For ZnGa2O4 (spinel), which share of Ga replaced by Sc gives a band gap of 4.04 eV, within 0.03 eV? We answer this with calculations in the unnamed code, using HSEsol. All structures had first been relaxed with PBE, and the calculations were then done on them. Calculations can be run only at the following settings: 0, 25, 50, 75 and 100 %.

We begin at 50 %, which gives 4.16 eV.

The value is too high. A single run cannot tell us in which direction to move, so we try 25 % next, which gives 4.04 eV.

That is close enough to the target to count, and the search ends here.